Screening crystals of space group Cm for a target minimum direct gap

LAK calculations in VASP 6.6.1, one candidate at a time, are used to find which of 12 crystals of space group Cm reaches a minimum direct gap of 1.446 eV within 0.100 eV. The calculations use structures previously relaxed with PBEsol. For guidance, the mean atomic mass of each candidate is listed:

```
candidate    mean atomic mass (u)
Si3Ge3PbC                      65
AlGa2InO6                      38
AlGa2InS6                      47
Na2IBrO6                       35
AlGa2In3N6                     50
AlGa2InSe6                     76
Al2GaInO6                      33
Ti2SnPb3O9                     65
BiSbTe2Se                     133
LaAs3O8                        41
Ta2BiPTe4O4                    98
In2SiGeO7                      40
```

Guided by earlier results, in which crystals of space group Cm with a higher mean atomic mass mostly show a smaller minimum direct gap, the search proceeds accordingly.

1. We start with Si3Ge3PbC, whose minimum direct gap comes out as 0.476 eV.
2. Since the value lies below the target, we turn to AlGa2InS6, whose mean atomic mass is lower at 47 u. It gives 2.051 eV.
3. A straight line through the last two results puts the target at a mean atomic mass of about 54 u. Of the remaining candidates, AlGa2In3N6 (50 u) comes nearest and gives 1.424 eV.

This crystal meets the target of 1.446 eV, ending the search after three runs.